Which of 11 crystals of space group P-4m2 has an electronic permittivity of 6.009, within 0.100? We calculate the electronic permittivity candidate by candidate with PBEsol in VASP. The following table gives the band gap of the candidates, as obtained in earlier calculations.

```json
[
  {"candidate": "Na2MgS2", "band gap (eV)": 2.7},
  {"candidate": "YAlN2", "band gap (eV)": 0.8},
  {"candidate": "KYMgN2", "band gap (eV)": 1.1},
  {"candidate": "Lu2TaNbSi4O16", "band gap (eV)": 2.8},
  {"candidate": "ZnPbS2", "band gap (eV)": 0.6},
  {"candidate": "YInN2", "band gap (eV)": 0.5},
  {"candidate": "Be4Te3Se", "band gap (eV)": 1.7},
  {"candidate": "Al4As3P", "band gap (eV)": 1.2},
  {"candidate": "ScNbO4", "band gap (eV)": 1.8},
  {"candidate": "HfTiO4", "band gap (eV)": 2.4},
  {"candidate": "YGaN2", "band gap (eV)": 0.4}
]
```

Among crystals of space group P-4m2, a larger band gap has mostly gone together with a lower electronic permittivity in earlier results, and the search makes use of this. For KYMgN2, the first candidate, we obtain an electronic permittivity of 4.908. The result lies below the target. We move to a smaller band gap and choose YInN2 (0.5 eV), which yields 7.282. Drawing a straight line through the last two results, we expect the target at a band gap of about 0.8 eV. The nearest candidate left is YAlN2 (0.8 eV), which yields 6.447. We end the search after three runs with no crystal found. Applied to the values obtained, the rule that guides the search requires a band gap between 0.8 eV and 1.1 eV. All untried candidates lie outside this window. The closest value is YAlN2's, 6.447.